Which biaxial strain in the (010) plane gives Si3GeSnC3 (Pm) the wanted volume per atom

Target: a volume per atom of 13.42 Å³ for Si3GeSnC3 (Pm), within 0.03 Å³. The biaxial strain in the (010) plane is varied. Runs use LDA in GPAW 26.7.0. Runs are available only at -2.4, -1.6, -0.8 and 0 %.

The first run is at -1.6 %. It gives 13.34 Å³. So far the value is too low. The search moves to 0 % because stretching a crystal usually gives it more volume. Result: 13.61 Å³. A straight line through the last two runs reaches the target at about -1.13 %. The nearest setting available is -0.8 %. It gives 13.48 Å³. Result: no setting found. The target, 13.42 Å³, sits between the values for the neighbouring settings -1.6 % and -0.8 %. -0.8 % is nearest with 13.48 Å³. A linear estimate places 13.42 Å³ at about -1.14 %.

For reference, the table repeats all runs in the order they were carried out.

| strain (%) | volume per atom (Å³) |
|---|---|
| -1.6 | 13.34 |
| 0 | 13.61 |
| -0.8 | 13.48 |